One candidate at a time, the mean nearest-neighbour distance of 11 crystals that contain hafnium is calculated with PET-OMat-S in UPET 0.3.1 until one comes to 2.181 Å, within 0.040 Å.

Known values of mean atomic mass for the candidates:

| candidate | structure | mean atomic mass (u) |
|---|---|---|
| ScHfAg2 | P4/mmm | 109.8 |
| BaCaHf2O6 | P4/mmm | 63.0 |
| Hf4NbN5 | I4/mmm | 87.7 |
| Hf3CrC2N2 | P4mm | 79.9 |
| Hf3Ag | Cu3Au type | 160.8 |
| Hf2NbGeO8 | Amm2 | 54.2 |
| ZrHf3O8 | Amm2 | 62.9 |
| SrHfSb2 | R-3m | 127.4 |
| ZrHf3O8 | C222 | 62.9 |
| ZrHf2MoO8 | Pmm2 | 56.0 |
| ZrHfSn2S8 | C222 | 63.6 |

Among crystals that contain hafnium, a higher mean atomic mass mostly goes with a larger mean nearest-neighbour distance, according to earlier results. The search uses this.

The search starts with Hf4NbN5, which gives 2.235 Å.

To bring the value down, Hf3CrC2N2 is taken next, with a lower mean atomic mass of 79.9 u. It gives 2.174 Å.

This is the crystal sought, and the search ends.